To find the pressure that gives Ba2TaBiO6 (R-3) a band gap of 3.27 eV within 0.02 eV, I ran a series of HSE06 calculations with the unnamed plane-wave code. Before these calculations, I relaxed the crystal structures with r2SCAN. I could run the calculations only at the following settings: 0, 5, 10, 15 and 20 GPa.

At 5 GPa, the first calculation yielded 3.50 eV. The result lay above the target, and with only one run the direction was unclear. A run at 15 GPa gave 3.28 eV. This falls within the tolerance, and the search was complete.